Selection from crystals of space group P4_32_12 by volume per atom

The aim was to find which of 10 crystals of space group P4_32_12 had a volume per atom of 20.0 Å³, within 0.5 Å³. The volume per atom was calculated for one candidate at a time with PET-MAD-S 1.6 in UPET 0.3.1.

The candidates, with their mean atomic mass as already known:

| candidate | mean atomic mass (u) |
|---|---|
| ZnP2 | 42.44 |
| Ag2S | 82.60 |
| SiO2 | 20.03 |
| TeS2 | 63.91 |
| C | 12.01 |
| TeO2 | 53.20 |
| CdP2 | 58.12 |
| GeO2 | 34.88 |
| TeSe2 | 95.18 |
| Ge | 72.63 |

For crystals of space group P4_32_12, a higher mean atomic mass had mostly gone with a larger volume per atom in earlier results, and this was used to decide which candidate to try. First, TeSe2 was calculated: 31.1 Å³. Since the value exceeded the target, CdP2, with its lower mean atomic mass of 58.12 u, was taken next, giving 23.4 Å³. By a straight line through the last two points, the target lay at a mean atomic mass of about 41.76 u. Among the remaining candidates ZnP2 was nearest (42.44 u) and gave 19.7 Å³. This was the crystal that was sought, and the search stopped after three runs.